We want to find the pressure at which Bi2Te2S (R3m) has a volume per atom of 29.8 Å³, give or take 0.2 Å³. To find it, we run PBE+D3(BJ) in GPAW. The set of possible runs is limited to 0, 1.5, 3 and 4.5 GPa.

At 0 GPa, the first calculation comes out at 30.4 Å³. The current value is too high. It is known that pressure lowers the volume per atom. Following that, the next setting is 1.5 GPa, with a result of 29.4 Å³. The search stops with no setting found. The two neighbours 0 GPa and 1.5 GPa bracket the target, 29.8 Å³, but both results are outside the tolerance. We report 1.5 GPa as the closest, at 29.4 Å³, and note that a straight line between the two results reaches the target at about 0.9 GPa.